The question is which biaxial strain in the (001) plane brings the density of Ga3AlN4 (Cm) to 5.31 g/cm³, within 0.01 g/cm³. Calculations with PBE in CP2K 2026.2 answer it. The available settings are -1, 0, +1 and +2 %. No others can be run.

First setting: 0 %. Result: 5.24 g/cm³. So far the result is too low. Since stretching a crystal usually lowers its density, the next setting is -1 %. It gave 5.30 g/cm³. This is within the tolerance. The search ends.